The aim is to find, among 14 crystals of space group P3m1, a crystal whose lattice parameter a is 3.1055 Å within 0.0300 Å. We calculate one candidate after another, using r2SCAN+D4 in the unnamed code. The mean atomic mass needs no new calculation. The values for all candidates are these:

\begin{tabular}{lr}
\hline
candidate & mean atomic mass (u) \\
\hline
GaAgO2 & 52 \\
Zn5CdSe6 & 76 \\
Ga3InSe4 & 80 \\
Ga3InS4 & 57 \\
GaIn2Sb2P & 96 \\
Mg4ZnCdSe6 & 62 \\
Cd5HgTe4Se2 & 119 \\
GaIn2As3 & 87 \\
Zn3In2S6 & 56 \\
AlInSbAs & 85 \\
Cd4SeS3 & 78 \\
Ga3InSe2S2 & 68 \\
GaIn2Sb2As & 103 \\
GaAlAs2 & 62 \\
\hline
\end{tabular}

For crystals of space group P3m1, earlier results suggest that the lattice parameter a is mostly larger where the mean atomic mass is higher. We let this guide the search. The first candidate is Cd4SeS3, and its lattice parameter a comes out as 4.1871 Å. To bring the result down, we choose GaAgO2, whose mean atomic mass is lower at 52 u. The calculation gives 3.1204 Å. So this is the crystal in question, and no further candidates need to be checked.